We search for the pressure that brings the Fermi velocity of Ni3Pd (Fm-3m) to 2.417 ×10⁵ m/s. The tolerance is 0.007 ×10⁵ m/s. All runs use PBEsol in ABINIT 10.8.3. We can run at 0, 3, 6 and 12 GPa. No other settings are possible.

We start at 0 GPa. The result is 2.378 ×10⁵ m/s. The first run at an extreme setting gave a value that was too low. This leaves settings on one side only. We therefore try 6 GPa. The result is 2.447 ×10⁵ m/s. A straight line through the last two runs reaches the target at about 3.4 GPa. The nearest available setting is 3 GPa. It gives 2.414 ×10⁵ m/s. This is close enough to the target of 2.417 ×10⁵ m/s. The search is complete.